### Determination of the biaxial strain in the (100) plane at which Ga2AsP (P-4m2) attains a specified density

At which biaxial strain in the (100) plane does the density of Ga2AsP (P-4m2) come to 4.581 g/cm³, to within 0.010 g/cm³? This is answered here by PBE calculations using VASP. Runs are limited to the following settings: -1, 0, +1 and +2 %.

The initial run is carried out at +2 % and gives 4.442 g/cm³. A value that is too low has been obtained up to this point. Given that stretching a crystal usually lowers its density, the next run is made at +1 %. The result is 4.511 g/cm³.

On a straight line through the last two results the target lies near 0.0 %. This is approximated by 0 %, which gives 4.581 g/cm³. The result agrees with the target, 4.581 g/cm³, to within the tolerance. The search is therefore stopped.

The following table lists every run mentioned in the preceding text, in the sequence in which the runs were made.

\begin{tabular}{lr}
\hline
strain (\%) & density (g/cm³) \\
\hline
2 & 4.442 \\
1 & 4.511 \\
0 & 4.581 \\
\hline
\end{tabular}